Finding the strain along [100] under uniaxial stress that gives TiNbAl12W2 (Pmmm) the wanted mean nearest-neighbour distance

We look for the strain along [100] under uniaxial stress that gives TiNbAl12W2 (Pmmm) a mean nearest-neighbour distance of 2.684 Å, within 0.001 Å. Each run is an HSE06 calculation in the unnamed code. The available settings are 0, +0.5, +1 and +1.5 %. No other values can be used.

Run 1 is at +1.5 %. We get 2.693 Å. With +1 % we get 2.689 Å. We chose this setting because the last value was too high and stretching a crystal usually moves its atoms apart.

We draw a straight line through the last two results. It meets the target at about +0.38 %. We run at +0.5 %, the closest setting we have, and get 2.684 Å. That meets the target of 2.684 Å. No more runs are needed.